The question here is which of 16 crystals with the wurtzite structure has a maximum zone-centre phonon frequency without LO shift of 676 cm⁻¹, within 30 cm⁻¹. The maximum zone-centre phonon frequency without LO shift is calculated for one candidate at a time with PBEsol in VASP 6.6.1. The table below lists the bulk modulus of each candidate, as known from earlier calculations.

```
candidate  bulk modulus (GPa)
ZnSe                       66
ZnS                        79
BP                        170
SiSn                       62
AlAs                       72
CuH                       127
InN                       135
WN                        323
TaN                       266
GaP                        84
GeSn                       53
AlSb                       54
LiBr                       21
MgS                        58
BeO                       217
GaAs                       70
```

For crystals with the wurtzite structure, a higher bulk modulus has mostly been found together with a higher maximum zone-centre phonon frequency without LO shift in earlier results. The search uses this to decide which candidate to calculate next.

For WN, the first crystal calculated, the maximum zone-centre phonon frequency without LO shift is 730 cm⁻¹. With the last result too high, TaN is chosen next for its lower bulk modulus of 266 GPa. Its calculation gives 666 cm⁻¹. Since the result lies within the tolerance around the target of 676 cm⁻¹, this crystal is the one sought, and the search is complete.